### The density of TaNb7C4N4 (C2) and the biaxial strain in the (001) plane needed to reach a given value

For TaNb7C4N4 (C2), we look for the biaxial strain in the (001) plane that brings the density to 8.64 g/cm³, allowing a deviation of 0.01 g/cm³, and we do so by running PBEsol calculations in SIESTA 5.4.2. Here the choice is limited: a run can be performed at 0, +0.8, +1.6 and +2.4 %, and at no other setting.

The first run, at 0 %, gives 8.81 g/cm³. So far the result is too high. Physics tells us that stretching a crystal usually lowers its density, and following that hint we move to +1.6 %, where the value comes out at 8.64 g/cm³. This meets the target of 8.64 g/cm³ within the tolerance, which brings the search to an end.